### Which of the crystals of space group I-4m2 that contain nitrogen has the desired band gap

The aim of this search is to find which of 13 crystals of space group I-4m2 that contain nitrogen has a band gap of 1.72 eV, within 0.20 eV. The band gap is calculated with HSE06 in VASP for one candidate at a time. Structural relaxation had been carried out with r2SCAN before the properties were calculated. The mean atomic mass of every candidate is already known and is listed in the following table.

| candidate | mean atomic mass (u) |
|---|---|
| GaIn2As2N | 77.20 |
| Al2InAs2N | 55.44 |
| AlGa4N5 | 37.59 |
| In3AsN2 | 74.57 |
| In3P2N | 70.07 |
| B7Sb2N5 | 27.80 |
| B7As2N5 | 21.11 |
| Sc3Ge2N3O4 | 32.18 |
| Ga3B2N5 | 30.08 |
| Al3As2N | 40.80 |
| Al2Ga3N5 | 33.32 |
| Sc3Si2N3O4 | 24.75 |
| AlIn2Sb2N | 85.69 |

Among crystals of space group I-4m2 that contain nitrogen, earlier results show that those with a higher mean atomic mass mostly have a smaller band gap. This trend guided the choice of candidates.

Starting with Al2InAs2N, the calculated band gap is 0.33 eV.

With the result too low, Al2Ga3N5 is chosen next for its lower mean atomic mass of 33.32 u. It gives 3.90 eV.

By a linear estimate from the last two runs, the target lies at a mean atomic mass of about 46.83 u. The calculation for the nearest remaining candidate, Al3As2N with 40.80 u, gives 0.99 eV.

A linear estimate from the two most recent results places the target near a mean atomic mass of 38.92 u. Among the crystals left, AlGa4N5, with 37.59 u, is closest and yields 3.46 eV.

At this point the search comes to an end without a match. Taken together, the results so far and the rule that guided the search place the wanted crystal at a mean atomic mass between 37.59 u and 40.80 u, yet none of the candidates not yet tried falls in that interval. The closest result was that of Al3As2N, at 0.99 eV.